# Search among crystals of space group P1 for a crystal with a given density

This search looked for a crystal among 9 crystals of space group P1 whose density was 3.4 g/cm³ to within 0.1 g/cm³. Each candidate was calculated separately with r2SCAN in the unnamed plane-wave code.

Each candidate is listed below with its mean atomic mass, which was known before the search.

| candidate | mean atomic mass (u) |
|---|---|
| Zn2HgSe3 | 95 |
| Si3GeSeN4O | 31 |
| Ge3Se5O | 70 |
| Zn2HgS3 | 71 |
| ZrSi3Ge2O12 | 28 |
| Zn2HgTe3 | 119 |
| AlGaIn4As4P2 | 76 |
| Al2In4SbAs3P2 | 77 |
| AlIn5SbAs3PN | 83 |

In earlier results for crystals of space group P1, a higher density was mostly found where the mean atomic mass was higher. This trend guided the search.

1. The search began with Al2In4SbAs3P2, whose density came out as 4.8 g/cm³.
2. To bring the value down toward the target, Si3GeSeN4O was taken next for its lower mean atomic mass of 31 u. The result was 3.9 g/cm³.
3. The value was too high. The search moved to a lower mean atomic mass with ZrSi3Ge2O12 (28 u), which gave 3.4 g/cm³.

With a result within the tolerance around the target of 3.4 g/cm³, this crystal was taken as the match after three runs.